## Identifying one of the crystals of space group P4/mmm that contain sulfur with a specified effective hole mass

Of 9 crystals of space group P4/mmm that contain sulfur, the one whose effective hole mass equals 0.49 mₑ to within 0.02 mₑ is to be identified. Calculations are done singly, with PBE using VASP 6.6.1.

The table below lists the minimum direct gap of the candidates, taken from previous calculations.

```
candidate,minimum direct gap (eV)
Yb2SO,2.14
SrLi4S2Br2,2.66
Na5AuSO2,2.18
CaPbS2,0.77
CaZr2SnS6,0.69
Li6S2ICl,3.72
Mg4Te2SeS,1.05
Mg6TeSe2S3,1.81
BaTiSO2,0.89
```

The choice is guided by a trend seen in earlier results for crystals of space group P4/mmm that contain sulfur: where the minimum direct gap is larger, the effective hole mass is mostly larger as well.

First, Yb2SO was calculated, giving 0.58 mₑ. The value lies above the target. The next calculation was for Mg6TeSe2S3, which has a smaller minimum direct gap (1.81 eV), and the result was 0.49 mₑ. This identifies the crystal in question, and no further candidates were examined.